**Determination of the share of Ge replaced by Si at which Ge2N2O (Imm2) attains a target refractive index**

It was to be determined at which share of Ge replaced by Si the refractive index of Ge2N2O (Imm2) comes to 1.87 within 0.01. Calculations were performed with VASP at the PBE level. The accessible settings are restricted to 0, 25, 50, 75 and 100 %, and no runs are possible at any other value.

Initially, 0 % was used, and 2.05 was obtained.

A value above the target was obtained in the first run, which used a setting at one end of the range. The search is therefore continued on the one remaining side, with 50 %. The result is 1.93.

A straight line through the last two runs reaches the target at about 75 %. The nearest available setting, 75 %, was used next and gave 1.88.

The search was concluded at 75 %, where 1.88 meets the target of 1.87. Altogether, three runs were needed.